## Selecting from crystals that contain gallium by minimum direct gap

The search covers 12 crystals that contain gallium, and ends when a candidate with a minimum direct gap of 0.70 eV, within 0.09 eV, is found. Each LDA calculation is done in FLEUR. The geometries come from an earlier relaxation with r2SCAN.

Known values of mean atomic mass for the candidates are as follows.

| candidate | structure | mean atomic mass (u) |
|---|---|---|
| YScGaN3 | P3m1 | 41 |
| GaAgO2 | R-3m | 52 |
| Al2GaAsP2 | I-4m2 | 43 |
| AlGaSe5 | I-4 | 70 |
| AlGa2InP4 | P-42m | 51 |
| Al2GaSb3 | I-4m2 | 81 |
| GaAlAs2 | R3m | 62 |
| Y2ScGaN4 | R-3m | 44 |
| GaAl3As4 | P-43m | 56 |
| GaInCu2O4 | P-3m1 | 47 |
| GaAlN2 | I-42d | 31 |
| ScAl2GaO6 | P-3m1 | 26 |

Earlier results for crystals that contain gallium show that those with a higher mean atomic mass mostly have a smaller minimum direct gap, which guides the choice of candidate.

Al2GaSb3 is tried first and gives 0.56 eV.

This is too low, so a crystal with a lower mean atomic mass is tried next: GaAlAs2, whose mean atomic mass is 62 u. It gives 0.69 eV.

The search is complete after two runs, as this is the crystal sought.